Which of 10 crystals that contain tin has a band gap of 2.1 eV, to within 0.1 eV? To answer this, the band gap is calculated for one candidate at a time, with PBE in GPAW 26.7.0 with local orbitals.

The mean atomic mass is already known for every candidate and is listed in the table below.

| candidate | structure | mean atomic mass (u) |
|---|---|---|
| CuSnP2 | I-42d | 61.1 |
| SiSn | P3m1 | 73.4 |
| Ge3Sn | Pmn2_1 | 84.1 |
| SnC | zinc blende | 65.4 |
| Cu3Sn | P6_3/mmc | 77.3 |
| HfSi2SnO8 | Imm2 | 40.1 |
| Si2GeSnO8 | C2 | 31.3 |
| Sc5Sn3 | P6_3/mcm | 72.6 |
| MgHg3Sn2Se8 | C2 | 106.8 |
| Si2Ge5Sn | Cm | 67.3 |

For crystals that contain tin, previous results indicate that the band gap is mostly smaller where the mean atomic mass is higher. The search makes use of this when choosing the next crystal.

Starting with Cu3Sn, we obtain a band gap of 0.0 eV.

That is too low, so the next candidate is a crystal with a lower mean atomic mass: HfSi2SnO8, whose mean atomic mass is 40.1 u. It gives 2.5 eV.

As the result lies above the target, the next choice is CuSnP2, with a higher mean atomic mass of 61.1 u. It gives 0.0 eV.

This brings the search to a close after three runs. The target was 2.1 eV, and the results indicate that the wanted crystal should have a mean atomic mass between 40.1 u and 61.1 u. Since no untried candidate lies between these values, nothing further is computed. The best approach came from HfSi2SnO8, at 2.5 eV.